This search looks through 14 point defects in crystals that contain magnesium for a defect formation energy of 5.175 eV, within 0.300 eV. I ran PBEsol calculations in GPAW for one candidate after another. For each candidate, the maximum shift of a host atom from earlier calculations is as follows.

| candidate | crystal structure | defect | max. shift of a host atom (Å) |
|---|---|---|---|
| MgCuP | Pnma | P vacancy, cell of 23 atoms | 0.21 |
| MgCdF4 | Cmmm | F vacancy (4-fold site), +1.5% biaxial strain in the (010) plane, cell of 23 atoms | 0.25 |
| MgZnS2 | P-4m2 | S vacancy, +1.5% biaxial strain in the (001) plane, cell of 31 atoms | 0.54 |
| Li6MgCl8 | Fm-3m | Cl vacancy (6-fold site), cell of 29 atoms | 0.03 |
| RbKMg2F6 | P4/mmm | K-on-Mg antisite, cell of 30 atoms | 0.30 |
| LiMgAs | half-Heusler | Li interstitial, cell of 25 atoms | 0.10 |
| MgSiN2 | I-42d | Si vacancy, cell of 31 atoms | 0.34 |
| Mg2Ge | antifluorite | Ge vacancy, cell of 23 atoms | 0.05 |
| Mg2SiGeO6 | R3 | O vacancy (site 2 of 2), cell of 39 atoms | 0.22 |
| Mg3ZnSiGeO8 | P3m1 | O vacancy (site 3 of 4), cell of 27 atoms | 0.15 |
| CaMg3H8 | Immm | Mg vacancy (site 2 of 2), cell of 23 atoms | 0.82 |
| Li11Mg | P-6m2 | Mg-on-Li antisite (site 1 of 6), cell of 48 atoms | 0.02 |
| MgZn2 | cubic Laves | Zn vacancy, cell of 23 atoms | 0.08 |
| Mg4TeSeS2 | Cmmm | S vacancy, cell of 31 atoms | 0.15 |

Earlier results for point defects in crystals that contain magnesium link the two properties: a larger maximum shift of a host atom mostly means a higher defect formation energy. I pick the candidate accordingly.

I started with the Ge vacancy in Mg2Ge and obtained 1.484 eV.

The result is below the target. Next came the K-on-Mg antisite in RbKMg2F6, with a larger maximum shift of a host atom of 0.30 Å, which gave 7.571 eV.

The two latest results, joined by a straight line, point to a maximum shift of a host atom of roughly 0.20 Å. I chose the P vacancy in MgCuP, whose maximum shift of a host atom of 0.21 Å is closest, and got 2.511 eV.

A straight line through the last two results puts the target at a maximum shift of a host atom of about 0.26 Å. Of the remaining candidates, the F vacancy in MgCdF4 comes nearest (0.25 Å), and it gave 5.199 eV.

For the F vacancy in MgCdF4 I obtained 5.199 eV, which meets the target. In total I needed four runs.